At which biaxial strain in the (100) plane does the volume per atom of Ti2Nb2VN5 (I4mm) come to 9.811 Å³, give or take 0.020 Å³? We answer this with PBEsol runs in VASP 6.6.1. The available settings are limited to -2, -1, 0, +1 and +2 %, and the answer must be sought among these.

Starting point 0 %, result 9.696 Å³.

+2 % is the next setting to try, since the current value is too low and stretching a crystal usually gives it more volume. It comes out at 9.928 Å³.

A straight line through the last two runs hits the target at about +1.0 %. The nearest available setting is +1 %, which gives 9.807 Å³.

That is within the tolerance, so the search stops here after three runs.